**Finding the biaxial strain in the (0001) plane that gives TiMnO3 (R3c) a target volume per atom**

We ask at which biaxial strain in the (0001) plane the volume per atom of TiMnO3 (R3c) reaches 10.56 Å³, within 0.01 Å³. We answer this with rigid-ion Morse calculations in LAMMPS. Calculations are available only at -2.25, -1.5, -0.75 and 0 %.

The initial setting is -0.75 %. It yields 10.66 Å³. The current result is too high. It is known that stretching a crystal usually gives it more volume. This points to -1.5 %, which yields 10.56 Å³. The target, 10.56 Å³, is thus met within the tolerance. In total the search took two runs.